The question addressed here is which of 8 crystals of space group P2/m reaches a net spin moment per atom of 1.858 μB, with a tolerance of 0.070 μB. It is answered by calculating the net spin moment per atom with LDA in GPAW 26.7.0, candidate by candidate. All structures used here were previously relaxed with PBE. For each candidate, the density of states near the Fermi level is available from earlier work and appears in the table below.

| candidate | DOS within 0.2 eV of the Fermi level (states/eV per atom) |
|---|---|
| Fe2NiPt | 0.9 |
| IrMoTe2Se2 | 0.6 |
| Fe2CoPt | 1.1 |
| FeCoNi | 0.9 |
| Fe2CoPd | 1.1 |
| Co5Ru | 1.6 |
| Co3CuTe4 | 0.8 |
| Co3PtTe4 | 0.9 |

Among crystals of space group P2/m, earlier results indicate that a higher density of states near the Fermi level mostly goes with a larger net spin moment per atom. The choice of candidates follows this trend.

1. The initial calculation, for FeCoNi, returns 1.602 μB.
2. With the value too low, Fe2CoPd is chosen next for its higher density of states near the Fermi level of 1.1 states/eV per atom. The calculation returns 1.849 μB.

This crystal therefore meets the target of 1.858 μB within the tolerance and is the one sought.